Matching a wanted maximum zone-centre phonon frequency without LO shift across crystals of space group Pmm2

This workflow searches 13 crystals of space group Pmm2 for one whose maximum zone-centre phonon frequency without LO shift equals 180 cm⁻¹ to within 20 cm⁻¹, calculating candidates one after another with SevenNet-l3i5 in SevenNet. Each candidate's mean atomic mass is already known and serves as a guide. The values are listed below.

| candidate | mean atomic mass (u) |
|---|---|
| GaCu6Ge | 65.45 |
| ZrTiW2Si4 | 77.39 |
| ZrCo6Mo | 67.60 |
| Li2TiTa | 60.67 |
| BaSrZr2O6 | 50.34 |
| NbVN2 | 42.97 |
| TiMoN2 | 42.96 |
| Ni3Ru5Ge4 | 81.00 |
| Ba2TiSnO6 | 53.72 |
| ZnCoPdPt | 106.45 |
| Ca2TiSnO6 | 34.27 |
| NiRu11 | 97.54 |
| CsBiTeSe | 137.12 |

Among crystals of space group Pmm2, earlier results show that those with a higher mean atomic mass mostly have a lower maximum zone-centre phonon frequency without LO shift. This guides the choice of the next candidate.

For NiRu11, the first crystal calculated, the maximum zone-centre phonon frequency without LO shift is 240 cm⁻¹.

Since the result lies above the target, a crystal with a higher mean atomic mass is taken next: ZnCoPdPt, at 106.45 u, which gives 183 cm⁻¹.

The result matches the target of 180 cm⁻¹ within the tolerance, so the search stops with this crystal.